## Which of the crystals of two elements has the wanted formation energy

Among 9 crystals of two elements, find one with a formation energy of 1.036 eV/atom to within 0.040 eV/atom. Each candidate needs its own RPBE+D3 calculation in GPAW 26.7.0. We start from known values. Earlier calculations give the volume per atom listed here for each candidate.

```
candidate	volume per atom (Å³)
AlP (zinc blende)	20.654
SiC (Cm)	10.604
AlP (R-3m)	21.193
SiC (WC type)	9.089
GaSe (rock salt)	20.971
GaSe (P6_3/mmc)	25.489
BP (R-3m)	11.788
GaSe (P6_3mc)	25.463
InSe (R3m)	30.181
```

Earlier work on crystals of two elements helps here. In those crystals, the formation energy mostly falls as the volume per atom rises. So we pick candidates accordingly. First up is GaSe (P6_3mc), with a result of -0.624 eV/atom. The value falls short. We choose SiC (Cm) next, since its volume per atom, 10.604 Å³, is smaller. It gives 0.455 eV/atom. This is below the target. Next comes SiC (WC type), whose volume per atom is smaller: 9.089 Å³. It gives 1.023 eV/atom. That matches 1.036 eV/atom. The search ends after three runs.